### Exercise: screening films with (11-20) faces for a chosen surface energy

In this exercise I search 14 films with (11-20) faces for a surface energy of 1.272 J/m², within 0.090 J/m², calculating one candidate at a time with PET-OMAD-S in UPET.

For each candidate, the mean nearest-neighbour distance is known from earlier work, and I collect the values in the following table.

| candidate | crystal structure | film | mean nearest-neighbour distance (Å) |
|---|---|---|---|
| Ga5Sb3As2(11-20) | R3m | 8.5 Å | 2.538 |
| Cd4SeS3(11-20) | P3m1 | 8.5 Å | 2.486 |
| Ba2N(11-20) | R-3m | 10.1 Å | 2.526 |
| SnPbO2(11-20) | R3m | 5.7 Å | 2.130 |
| Ta2N(11-20) | P-31m | 10.5 Å | 2.107 |
| CaMgTe2(11-20) | P3m1 | 9.5 Å | 2.809 |
| GeSiC2(11-20) | R3m | 7.9 Å | 1.698 |
| TaMoN2(11-20) | P3m1 | 9.2 Å | 1.988 |
| NaSbO3(11-20) | R-3 | 8.0 Å | 2.022 |
| HfSiC2(11-20) | P3m1 | 10.1 Å | 1.913 |
| V2Ru3Ge2(11-20) | R3m | 6.2 Å | 2.448 |
| In3Au2Sn(11-20) | R3m | 4.6 Å | 2.820 |
| NaAlSeS(11-20) | R3m | 9.0 Å | 2.456 |
| MoB2(11-20) | P6/mmm | 6.0 Å | 1.926 |

In earlier results for films with (11-20) faces, the mean nearest-neighbour distance and the surface energy mostly move in opposite directions: a larger mean nearest-neighbour distance usually means a lower surface energy. I let this guide the search. I begin the search with NaAlSeS(11-20) and obtain 0.510 J/m². Too low. The next candidate should have a smaller mean nearest-neighbour distance, so I pick SnPbO2(11-20) (2.130 Å), which gives 0.112 J/m². This does not follow the rule of thumb: the result for SnPbO2(11-20) is further from the target. So mean nearest-neighbour distance is not everything, and the search goes on. I need a higher value, so I go to a crystal with a smaller mean nearest-neighbour distance. For GeSiC2(11-20), with 1.698 Å, I get 2.065 J/m². From a linear estimate through the last two results, I expect the target near a mean nearest-neighbour distance of 1.873 Å. The closest remaining candidate is HfSiC2(11-20), at 1.913 Å. It yields 1.333 J/m². This is the crystal I was looking for, so the search ends after four runs.